Which strain along [0001] under uniaxial stress gives CsGa7 (R-3m) a density of 5.529 g/cm³, to a tolerance of 0.008 g/cm³? Runs with r2SCAN in GPAW 26.7.0 settle the question. The settings open to calculation are restricted to -1, 0, +1 and +2 %.

The search begins at 0 %, which gives 5.548 g/cm³.

The last value was too high, and stretching a crystal usually lowers its density. Accordingly, +1 % is tried next and yields 5.507 g/cm³. Settings 0 % and +1 %, which are neighbours, give results either side of 5.529 g/cm³, and neither lies within the tolerance, so no setting is found. The closest result is that of 0 %, namely 5.548 g/cm³. A straight-line estimate puts the target at about +0.5 %.